This search runs through 15 crystals that contain tantalum to find a maximum zone-centre phonon frequency without LO shift of 513.6 cm⁻¹, allowing 20.0 cm⁻¹. Calculations with MACE-MPA-0 in MACE are done for one crystal at a time.

Known values of mean atomic mass for the candidates are listed below.

```
candidate  structure  mean atomic mass (u)
TaWSi2Ge2     P4/mmm                  94.4
TaNbCo5Ru       Pmm2                  83.7
Ta2W2C3N        Fmm2                  97.5
TaNb4N5         C2/m                  62.3
ZrHfTaN3       P-3m1                  82.1
Ta2NbMoC4       C2/m                  74.8
TaFe3          Fm-3m                  87.1
TiTa2CN2          Pm                  75.0
LaTaCd2N4      I-4m2                  75.1
K3Ta2NbS9     P4/mmm                  57.4
Ta3WC4         Pm-3m                  96.8
TaNb5C6          P-6                  59.8
TaNbO4          Cmmm                  56.3
Ti2TaNbO8       C222                  41.5
TaSi4C5         P3m1                  35.3
```

In earlier results for crystals that contain tantalum, the mean atomic mass and the maximum zone-centre phonon frequency without LO shift mostly move in opposite directions: a higher mean atomic mass comes with a lower maximum zone-centre phonon frequency without LO shift. The search uses this.

The search starts with TaNbCo5Ru, which gives 229.8 cm⁻¹. To raise the value, a candidate with a lower mean atomic mass is taken: TaNbO4, at 56.3 u. The result is 618.3 cm⁻¹. By a linear estimate from the last two results, the target corresponds to a mean atomic mass near 63.7 u. TaNb4N5, with 62.3 u, is the closest remaining candidate and gives 557.1 cm⁻¹. Since the value is too high, the search moves to a higher mean atomic mass. Ta2NbMoC4, with 74.8 u, gives 649.9 cm⁻¹. The rule of thumb fails for Ta2NbMoC4, whose result moved away from the target. The mean atomic mass is therefore only a partial guide, and the search continues. A value above the target calls for a higher mean atomic mass. The choice is LaTaCd2N4, whose mean atomic mass is 75.1 u, and its result is 604.5 cm⁻¹. The value lies above the target. Next comes ZrHfTaN3, which has a higher mean atomic mass, namely 82.1 u, and gives 502.3 cm⁻¹. The target was 513.6 cm⁻¹. This crystal meets it within the tolerance, so the search stops here.